Picking a crystal by maximum zone-centre phonon frequency without LO shift from among crystals that contain aluminium

Our goal is to find, among 11 crystals that contain aluminium, a crystal with a maximum zone-centre phonon frequency without LO shift of 713 cm⁻¹, to within 30 cm⁻¹. The maximum zone-centre phonon frequency without LO shift is calculated with PBE+D3(BJ) in VASP, one candidate at a time. Here is the volume per atom for each candidate, known from earlier calculations:

| candidate | volume per atom (Å³) |
|---|---|
| AlBiO3 (cubic perovskite) | 10.68 |
| Al4TeSe2S (R3m) | 25.10 |
| Al4TeSe2S (P3m1) | 25.12 |
| Al2Se2BrCl (Pmm2) | 22.55 |
| Al2B2Sb3P (P-6m2) | 20.17 |
| AlAuTeSe (Pmm2) | 23.71 |
| AlInAs2 (R3m) | 25.51 |
| Al2PN (R3m) | 14.86 |
| AlPS4 (P222) | 24.39 |
| Al2B2AsPN2 (P-6m2) | 14.51 |
| AlHO2 (Pmmn) | 8.05 |

Among crystals that contain aluminium, earlier results show that a larger volume per atom mostly comes with a lower maximum zone-centre phonon frequency without LO shift. This guides which candidate we try next.

The first candidate is Al2PN, which gives 649 cm⁻¹. With the value below the target, AlBiO3 is tried next for its smaller volume per atom of 10.68 Å³. The result is 696 cm⁻¹. This is the crystal we were looking for, so the search ends here.